We search 8 crystals that contain bismuth for a mean nearest-neighbour distance of 2.8306 Å, allowing 0.0200 Å. The candidates are calculated one after another with PBEsol, using SIESTA 5.4.2. Each candidate's mean atomic mass is already available, as the table shows.

```
candidate    structure  mean atomic mass (u)
NaTl2Bi        Heusler                160.18
GeBi2Te2Se2       R-3m                129.10
BiP6              C2/m                 56.40
AuBi8Sb           C222                199.06
In2BiSb           Pmm2                140.09
Al2BiP            P3m1                 73.48
GeBiSbSe4        I-4m2                102.75
BiSbSeO2          Cmmm                 88.34
```

For crystals that contain bismuth, earlier results show that mean atomic mass and mean nearest-neighbour distance mostly rise together: a higher mean atomic mass usually means a larger mean nearest-neighbour distance. The choice follows from this.

The first candidate is Al2BiP, with a mean nearest-neighbour distance of 2.4964 Å. The value falls short of the target, which points to a crystal with a higher mean atomic mass. GeBi2Te2Se2 has 129.10 u, and its calculation gives 2.9266 Å. A linear estimate based on the last two results points to a mean atomic mass of about 116.69 u. We take GeBiSbSe4, whose mean atomic mass of 102.75 u is closest among those left, and get 2.8435 Å. The search is therefore complete after three runs, and this crystal is the answer.